Goal: an in-plane stress of 3.132 GPa for Al5GaAs3P3 (P3m1), within 0.300 GPa, by tuning the biaxial strain in the (0001) plane. Calculations: PBEsol in VASP. For this, I am restricted to runs at -2, -1, +1 and +2 %.

I started at +1 % and got 1.668 GPa. Result is too low. From physics, more stretching needs more tensile stress. Next I ran +2 %, and it gave 3.226 GPa. Good enough: the result is within tolerance, and I made two runs in total.